# Searching crystals that contain aluminium for a wanted formation energy

Goal: a formation energy of −0.466 eV/atom, within 0.070 eV/atom, among 12 crystals that contain aluminium. Method: HSE06 in VASP, applied to one candidate after another.

The following table lists the mean nearest-neighbour distance of the candidates. All values come from earlier calculations.

| candidate | structure | mean nearest-neighbour distance (Å) |
|---|---|---|
| AlGa2Ag3S6 | P31m | 2.42 |
| AlGaTeS2 | Cc | 2.34 |
| AlGaAg2S4 | I-42m | 2.35 |
| AlGaCu2Te4 | Pc | 2.61 |
| AlAgO2 | I-42d | 1.92 |
| LaYAl2O6 | P4/mmm | 2.01 |
| Al2CuAgO4 | P-6m2 | 1.92 |
| Al2PN | P3m1 | 2.02 |
| LiAlS2 | I-42d | 2.30 |
| AlGa3Ru2 | C2 | 2.56 |
| AlAgO2 | P3m1 | 1.98 |
| Al4GaSb2AsP2 | C2 | 2.46 |

The trend holds within crystals that contain aluminium. Earlier results link a larger mean nearest-neighbour distance to a higher formation energy in most cases. So the mean nearest-neighbour distance guides the choice.

The first candidate is Al2CuAgO4. Its formation energy comes out as −2.149 eV/atom. The result is too low. AlGaAg2S4 has a larger mean nearest-neighbour distance, namely 2.35 Å. It comes out at −0.725 eV/atom. Linear estimate from the last two results: mean nearest-neighbour distance about 2.43 Å. Closest remaining candidate AlGa2Ag3S6 (2.42 Å) gives −0.580 eV/atom. The linear estimate from the last two results is a mean nearest-neighbour distance of about 2.48 Å. Among the remaining candidates, Al4GaSb2AsP2 is nearest, with 2.46 Å. The result is −0.441 eV/atom. The target was −0.466 eV/atom. This crystal meets it, so the search stops here.